Target: maximum zone-centre phonon frequency without LO shift of 542 cm⁻¹ for BaTaO3 (cubic perovskite), within 3 cm⁻¹. Setting to vary: biaxial strain in the (111) plane. Calculations with PET-OMAD-S in UPET 0.3.1. The available settings are -1.5, 0, +1.5 and +3 %. Nothing in between can be run.

First run at 0 %: 561 cm⁻¹. Too high. One run does not show which way to go. Second run at −1.5 %: 592 cm⁻¹. By a straight line through the last two points, the target lies at about +0.9 %. The run at +1.5 %, the closest setting available, gives 543 cm⁻¹. Close enough to 542 cm⁻¹. Search done after three runs.

Table of runs, in order:

| strain (%) | max. phonon at Γ, no LO shift (cm⁻¹) |
|---|---|
| 0 | 561 |
| −1.5 | 592 |
| 1.5 | 543 |